For ZnSnAs2 (I-42d), I searched for the share of As replaced by P that gives a volume per atom of 25.3 Å³ within 0.1 Å³, using calculations with MACE-MPA-0+D3(BJ) in MACE. Runs were possible only at 0, 25, 50, 75 and 100 %, so I had to choose from these values.

I began with a run at 100 %, which gave 22.6 Å³. Since I had started at one end of the range and the result was too low, I could only move in one direction. I chose 50 % next, and it gave 23.8 Å³.

The last step went the right way but not far enough, so I went further on to 25 %. This gave 24.5 Å³. To go further in the same direction, I ran 0 % next and obtained 25.3 Å³. That is close enough to the target of 25.3 Å³, and the search ended after four runs.

Here are all the runs described above, in the order in which I carried them out.

| share replaced (%) | volume per atom (Å³) |
|---|---|
| 100 | 22.6 |
| 50 | 23.8 |
| 25 | 24.5 |
| 0 | 25.3 |